At what biaxial strain in the (001) plane does the band gap of AlGa3O6 (Cm) come to 2.148 eV, within 0.020 eV? This is answered by calculations with LDA, carried out in SIESTA. Structural relaxation was done beforehand with PBE, and the values here were calculated on those structures. The settings covered by the runs are 0, +1, +2 and +3 %. No other settings can be checked with this data.

Starting at 0 %, the calculation gives 2.261 eV. The first run used a setting at one end of the available range, and its value came out too high. Only settings on one side of it remain, so the next run uses +2 %. It gives 2.023 eV. The last two runs define a straight line that meets the target at about +0.9 %. The nearest setting available is +1 %, where the calculation gives 2.158 eV. This is within the tolerance, and the search ends after three runs.

All runs from this section appear in the table that follows, listed in the order they were made.

| strain (%) | band gap (eV) |
|---|---|
| 0 | 2.261 |
| 2 | 2.023 |
| 1 | 2.158 |